Target: density of Lu2Si2O7 (C2/m) at 6.205 g/cm³ ± 0.005 g/cm³. Variable: strain along [100] under uniaxial stress. Method PBEsol, program VASP 6.6.1. Runs are available only at -2.4, -1.2, 0, +1.2 and +2.4 %.

First run at +2.4 % gives 6.179 g/cm³. 0 % was chosen next because stretching a crystal usually lowers its density and the value so far is too low. It gives 6.226 g/cm³.

A line through the last two results gives about +1.1 %. Nearest setting is +1.2 %, result 6.203 g/cm³. Result 6.203 g/cm³ at +1.2 %, within tolerance. Search ends.